The target is a pressure of -4.6 GPa for Pd (fcc), with a tolerance of 0.2 GPa. We vary the uniaxial strain along z and calculate each setting with LDA in the unnamed code. We can run the calculation at -3, -2.5, -2, -1.5, -1, -0.5, +0.5, +1, +1.5, +2, +2.5 and +3 %, and at no other setting.

The first run, at +1.5 %, gives -3.2 GPa. The result so far is too high, and stretching a crystal lowers the pressure in it. On that basis the search continues with +2 %, which returns -4.2 GPa. We moved in the right direction, but not far enough. The next run is at +2.5 %, further on, and gives -5.2 GPa. No setting reaches the target of -4.6 GPa within the tolerance. The neighbouring settings +2 % and +2.5 % give results on either side of it, but neither is close enough. The closest is +2 %, with -4.2 GPa. A straight line between the two results reaches the target at about +2.20 %.

All runs from this section are summarised below, listed in the order in which they were done.

| strain (%) | pressure (GPa) |
|---|---|
| 1.5 | -3.2 |
| 2 | -4.2 |
| 2.5 | -5.2 |